### Tuning the minimum optical phonon frequency of HfN (NiAs type) through the pressure

To find the pressure at which HfN (NiAs type) attains a minimum optical phonon frequency of 131 cm⁻¹, within 1 cm⁻¹, we performed a series of PBEsol calculations with VASP. Since runs are possible only at 0, 5, 10 and 15 GPa, the answer is restricted to these values.

The search started from 15 GPa, which gives a value of 147 cm⁻¹. With the first run at the edge of the range giving too high a value, the search could continue in one direction only, and the run at 10 GPa then gave 142 cm⁻¹.

Drawing a straight line through the last two points suggests that the target is reached at roughly −1.0 GPa. At the nearest available setting, 0 GPa, the calculation yields 131 cm⁻¹. The result is thus within the tolerance, and the search concluded after three runs in total.